At what biaxial strain in the (001) plane does the in-plane stress of Ni3Pd2PtSi3 (Pm) reach −1.8 GPa, within 0.3 GPa? Calculations with optB88-vdW in SIESTA 5.4.2 answer this question. Runs are possible at -2, -1, +1 and +2 % and at no other setting.

The first run, at +2 %, gives 2.7 GPa. The current value is too high. Since more stretching needs more tensile stress, the setting should move accordingly. The next run uses +1 %. Its value is 1.6 GPa. By a linear estimate, the target lies at about −2.1 %. The closest setting we can use is −2 %, which gives −3.7 GPa. A straight line through the last two runs reaches the target at about −0.9 %. The nearest available setting is −1 %, and it gives −1.7 GPa. The result falls within the tolerance around the target. The search is complete after four runs.